The share of Sc replaced by Y at which ScB2 (P6/mmm) attains a lattice parameter a of 3.2692 Å, within 0.0070 Å, is sought through calculations with PBEsol in Quantum ESPRESSO 7.5. The runs are restricted to 0, 25, 50, 75 and 100 %.

Initially, at 25 %, the value is 3.1662 Å. To learn which way raises the value, which is too low, a second run at 0 % follows, with 3.1258 Å. By a straight line through the two latest runs, the target lies at about 89 %, so 100 % is next, giving 3.2739 Å. This is within the tolerance of the target, and the search ends.